Pressure required for a target lattice parameter a in AlRuBi2O6 (Fm-3m)

The question was at which pressure the lattice parameter a of AlRuBi2O6 (Fm-3m) reached 7.7107 Å, within 0.0050 Å. It was answered with PET-OMat-S calculations in UPET 0.3.1. Runs were available for 0, 2, 4, 6 and 8 GPa, and only for these.

A first run was made at 2 GPa. It gave 7.7337 Å. The result up to this point was too high, and pressure usually shortens the lattice parameters. The search accordingly moved to 6 GPa, where the value was 7.6826 Å. A linear estimate from the last two runs put the target at about 3.8 GPa. The run was made at 4 GPa, the closest setting available, and gave 7.7074 Å. Since this met the target within the tolerance, the search was complete after three runs.